# Screening crystals with the fcc structure by Drude plasma energy

We calculate the Drude plasma energy of 9 crystals with the fcc structure one by one with WC in Elk until one reaches 8.84 eV within 0.10 eV. These calculations start from structures that we relax beforehand with PBEsol.

The candidates and their Fermi velocities, known from earlier calculations, appear in the table.

```
candidate  mean Fermi velocity (×10⁵ m/s)
Ir                                  7.926
Pt                                  4.367
Rh                                  6.249
Au                                 13.392
Al                                 14.306
Ag                                 14.180
Ba                                  3.168
Cu                                 10.892
Pd                                  2.991
```

For crystals with the fcc structure, earlier results show that the Drude plasma energy mostly rises with the Fermi velocity, with a higher Fermi velocity giving a higher Drude plasma energy. This steers the search.

The first candidate is Ba, and its Drude plasma energy comes out at 2.93 eV. We are below the target and move to a higher Fermi velocity: Au, at 13.392 ×10⁵ m/s, yields 8.87 eV. The result identifies this crystal as the one sought, which completes the search.